Sought is the one among 12 crystals of space group R3 that contain oxygen whose minimum direct gap equals 2.2 eV within 0.1 eV. Each candidate is calculated in turn with r2SCAN+rVV10 using VASP. The crystal structures were relaxed with PBE before these calculations.

Already available for all candidates is the mean atomic mass, listed here.

```
candidate       mean atomic mass (u)
Ba3Mg2CdB3O9F3                    38
Mg2GeSnO6                         34
Ba3Mg2ZnB3O9F3                    36
LaYCr2O6                          43
Na2TaNbO6                         42
ScAlGa2O6                         31
AlIn3O6                           47
LaScBi2O6                         70
Li2TaNbO6                         38
Zn2SiSnO6                         37
Ba3Mg2HgB3O9F3                    43
LuAlGa2O6                         44
```

Among crystals of space group R3 that contain oxygen, a higher mean atomic mass has mostly gone with a smaller minimum direct gap in earlier results, and the search uses this as a guide.

1. First comes Mg2GeSnO6, whose minimum direct gap comes out as 3.8 eV.
2. This is too high, so a crystal with a higher mean atomic mass comes next: AlIn3O6, whose mean atomic mass is 47 u. It gives 2.3 eV.

Since the result falls within the tolerance of the target, this crystal is the answer and the search ends.